Going through crystals of space group C2/m that contain phosphorus to match a density

Here we have 11 crystals of space group C2/m that contain phosphorus, and we want the one whose density is 5.514 g/cm³, give or take 0.200 g/cm³. The density of each candidate gets calculated with PBEsol in SIESTA, one after the other.

Already known for each candidate is its mean atomic mass, shown below.

| candidate | mean atomic mass (u) |
|---|---|
| Sr2LaTaP4 | 77.4 |
| Au4PIO4 | 101.0 |
| Bi4PBrO4 | 101.1 |
| WP2 | 81.9 |
| Cu2P2S7 | 37.6 |
| BiP6 | 56.4 |
| Au4PBrO4 | 96.3 |
| Ga6SbPTe4 | 90.1 |
| Ga6SbPS4 | 58.3 |
| NbP2 | 51.6 |
| TaP2 | 81.0 |

So for crystals of space group C2/m that contain phosphorus, earlier results say the mean atomic mass and the density mostly rise together. A higher mean atomic mass tends to mean a higher density, and we pick on that basis.

We start with WP2, whose density comes out as 9.384 g/cm³.

The result exceeds the target, and the search turns to a lower mean atomic mass. The choice is NbP2, at 51.6 u, which yields 5.466 g/cm³.

Here we have it: this crystal is the one we wanted.